Matching a target electron affinity within films with (10-10) faces

This section identifies a crystal among 10 films with (10-10) faces whose electron affinity equals 2.759 eV within 0.100 eV. Each candidate is calculated in turn with revTPSS in VASP 6.6.1. Before computing these values, we optimize the structures with PBEsol.

Earlier calculations give the following values of band gap for the candidates.

```
candidate              crystal structure                     film  band gap (eV)
Cd3Te2Se(10-10)                        –  12 Å, Se at the surface           1.39
CdTe(10-10)                            –  12 Å, Te at the surface           1.47
Cd3Te2S(10-10)                         –   12 Å, S at the surface           1.29
ZnBe3Cd2Te3Se3(10-10)               P31m                   12.2 Å           1.96
Si(10-10)                       P6_3/mmc         16.6 Å, H-capped           0.58
AlN(10-10)                      wurtzite                   16.2 Å           2.91
GeC(10-10)                      wurtzite         14.0 Å, H-capped           2.43
HgS(10-10)                        P6_3mc                    7.2 Å           0.54
BeO(10-10)                      wurtzite                    9.3 Å           5.89
CdS(10-10)                      wurtzite                   14.3 Å           1.55
```

The choice of candidates follows a trend seen in earlier results for films with (10-10) faces. In these, a larger band gap usually comes with a smaller electron affinity.

BeO(10-10) comes first, with a calculated electron affinity of 1.177 eV. This is too low, so we turn to a crystal with a smaller band gap: AlN(10-10), with a band gap of 2.91 eV, gives 2.752 eV. The value matches the target of 2.759 eV within the tolerance, so this crystal ends the search after two runs.